## Choice of pressure for a target lattice parameter c in YSc3InN5 (Imm2)

The pressure at which the lattice parameter c of YSc3InN5 (Imm2) equals 15.96 Å, to within 0.02 Å, is found by calculations in MACE 0.3.16 with MACE-MPA-0. Only the following settings are available for calculation: 0, 5, 10 and 15 GPa.

First run: 0 GPa, result 16.25 Å.

The current result is too high. It is known that pressure usually shortens the lattice parameters. The search therefore moves to 5 GPa, which yields 16.09 Å.

A line through the last two points meets the target at about 9.1 GPa. The run at 10 GPa, the nearest setting, yields 15.95 Å.

This meets the target 15.96 Å within the tolerance. The search ends, having taken three runs.

All runs are summarised below, in the order of execution.

| pressure (GPa) | c (Å) |
|---|---|
| 0 | 16.25 |
| 5 | 16.09 |
| 10 | 15.95 |